The task is to find, among 13 films that contain gallium, a crystal whose electron affinity is 3.87 eV to within 0.05 eV. Each candidate is calculated in turn with LDA, using CP2K 2026.2. The structures entering these calculations come from an earlier relaxation with PBEsol. Earlier calculations already give the band gap for each candidate, as listed in the following table.

| candidate | crystal structure | film | band gap (eV) |
|---|---|---|---|
| GaAlAs2(010) | Cm | 10.0 Å | 1.3 |
| Al2Ga2InAs5(11-20) | R3m | 4.1 Å | 1.7 |
| VGaC2(11-20) | P6_3mc | 4.9 Å | 0.3 |
| GaInCu2O4(11-20) | P-3m1 | 4.7 Å | 0.3 |
| AlGa3As3P(11-20) | R3m | 7.9 Å | 1.0 |
| Ga2S3(010) | Cc | 12.8 Å | 1.5 |
| GaAl3N4(010) | Cm | 6.3 Å | 2.6 |
| GaInN2(010) | – | 12 Å, In at the surface | 0.5 |
| AlGa2N3(10-10) | – | 8 Å, Al at the surface | 1.8 |
| ScGaN2(11-20) | R-3m | 6.2 Å | 1.1 |
| Ga5InAs6(010) | Cm | 12.2 Å | 0.8 |
| Ga3In2As5(11-20) | R3m | 6.2 Å | 0.3 |
| Sc3Ga2N5(110) | I4/mmm | 4.4 Å | 0.5 |

For films that contain gallium, earlier results suggest that a larger band gap mostly goes with a smaller electron affinity. This trend helps us decide which candidate to try next. We start with VGaC2(11-20), whose electron affinity comes out as 4.44 eV. Too high. A crystal with a larger band gap should bring us closer, so we try AlGa3As3P(11-20) with 1.0 eV, which gives 4.21 eV. A straight line through the last two results puts the target at a band gap of about 2.0 eV. Nearest remaining: AlGa2N3(10-10) (1.8 eV), which gives 3.88 eV. This matches the target of 3.87 eV, so the search stops after three runs.